A crystal with a band gap of 0.932 eV, within a tolerance of 0.040 eV, is sought among 14 crystals of space group Cm. Calculations are performed one crystal at a time, with PBEsol+D3(BJ) in GPAW 26.7.0. These calculations start from structures relaxed with a different method, PBE+D3(BJ).

The mean atomic mass of each candidate is already known and is listed below.

```
candidate      mean atomic mass (u)
BiSbTe3                         143
In6Te5S                         113
BiSb3Te3S3                      105
Ga3Se2S                          67
Sn2SeS3                          69
Al2GaIn3Se4S2                    71
Ga3In3Se4S2                      78
AlGa2In3Se4S2                    74
GaSb2AsP2                        75
In3Se2S                          89
BiSbSe3                         114
In6Te4SeS                       109
In3SbSe4S2                       85
Al3Se2S                          45
```

For crystals of space group Cm, earlier results indicate that the band gap is mostly smaller where the mean atomic mass is higher. The candidates are chosen on this basis. The search begins with BiSb3Te3S3, giving 0.398 eV. Being below the target, the result points to a lower mean atomic mass. For Sn2SeS3 (mean atomic mass 69 u), the calculation gave 0.883 eV. A linear estimate from the last two points places the target near a mean atomic mass of 65 u. The closest remaining candidate is Ga3Se2S, at 67 u, which yielded 0.948 eV. The result lies within the tolerance, and the crystal is taken as the one that was looked for.